Which of 10 crystals that contain indium has a band gap of 1.52 eV, within 0.10 eV? The band gap is calculated with RPBE in SIESTA, one candidate at a time. All structures had been relaxed with PBEsol first.

Known mean atomic mass of each candidate:

```
candidate          mean atomic mass (u)
Ga3In2BN6 (P3m1)                     44
InAlN2 (Pmc2_1)                      42
Y3Sc2InN6 (Cm)                       46
GaInCuO4 (R3m)                       45
AlGa2InO6 (R3)                       38
YScIn2N4 (P3m1)                      52
InAg2 (R-3m)                        110
AlGa2In2N5 (R3m)                     47
AlGa2In2Sb5 (R3m)                   100
Y3Sc2In3O12 (R3)                     45
```

Guide: for crystals that contain indium, earlier results show a smaller band gap mostly where the mean atomic mass is higher.

The first candidate is GaInCuO4, with a band gap of 0.00 eV. The result is too low. InAlN2, with the lower mean atomic mass of 42 u, follows and gives 1.56 eV. This crystal is therefore the answer, found after two runs.